# Finding the biaxial strain in the (100) plane that gives Zn2SeS (Cm) a target volume per atom

We look for the biaxial strain in the (100) plane that brings the volume per atom of Zn2SeS (Cm) to 20.4 Å³, with a tolerance of 0.1 Å³. Each run uses PBEsol in the unnamed plane-wave code. Only the settings -1, -0.5, 0, +0.5 and +1 % are available for runs.

A first calculation at −0.5 % gives 20.6 Å³. The current value is too high. From physics we know that stretching a crystal usually gives it more volume, so −1 % is the sensible next choice. It yields 20.4 Å³. That meets the target within the tolerance. The search ends here, after two runs.